YbSi (Cmcm): which biaxial strain in the (100) plane gives a density of 7.083 g/cm³, to within 0.010 g/cm³? Calculations with PBE in VASP 6.6.1 should answer this. We are restricted to 0, +1, +2 and +3 %. Any other setting cannot be run.

At 0 % the result is 7.173 g/cm³.
+2 % next, because the value is too high and stretching a crystal usually lowers its density. Result: 6.985 g/cm³.
From a linear estimate the target lies at about +1.0 %. The run at +1 %, as near as is available, gives 7.079 g/cm³.
Inside the tolerance, so search finished. Total: three runs.

The runs, tabulated in the order they were performed:

```
strain (%),density (g/cm³)
0,7.173
2,6.985
1,7.079
```